At which biaxial strain in the (001) plane does the mean nearest-neighbour distance of TiTaN2 (P4/mmm) come to 2.10 Å within 0.01 Å? This was determined from a series of CHGNet 0.3.0 calculations performed with the chgnet package. Runs are available at 0, +0.8, +1.6 and +2.4 % and at no other settings.

Starting at +1.6 %, we obtain 2.12 Å. The value exceeds the target. To establish the direction of change, we ran a second calculation at +0.8 %, which yields 2.14 Å.

A straight line through the last two runs reaches the target at about +2.40 %. The nearest available setting is +2.4 %, which gives 2.10 Å. As this falls within the tolerance, the search stops, having taken three runs in total.